The search covers 11 crystals that contain zinc, with the goal of a formation energy of −1.723 eV/atom within 0.080 eV/atom. One candidate at a time is calculated with MACE-MPA-0+D3(BJ), run in MACE. Previous calculations supply the volume per atom of all candidates, as shown in the table below.

| candidate | volume per atom (Å³) |
|---|---|
| Zn2Al2CdO6 (R3m) | 11.3 |
| Zn3CdSe4 (P-43m) | 24.2 |
| MgZn2Te3 (P3m1) | 30.2 |
| Zn3Be2HgS6 (P3m1) | 18.6 |
| ZnCu2GeTe4 (I-4) | 27.0 |
| Mg5Zn3O8 (R3m) | 9.6 |
| Zn4Si3GeSb8 (P-4) | 27.5 |
| MgZnO2 (Pmc2_1) | 12.0 |
| ZnSn2O5 (Cmcm) | 13.3 |
| MgZnIn4O8 (F-43m) | 12.9 |
| Rb2ZnNiCl6 (P-3m1) | 25.3 |

Earlier results for crystals that contain zinc show that those with a larger volume per atom mostly have a higher formation energy. This trend guides the choice of the next candidate.

The first candidate is ZnCu2GeTe4, and its formation energy comes out as −0.105 eV/atom.

The result lies above the target, so the next choice is ZnSn2O5, with a smaller volume per atom of 13.3 Å³. This gives −1.762 eV/atom.

The result falls within the tolerance, so this crystal is the one sought, found after two runs.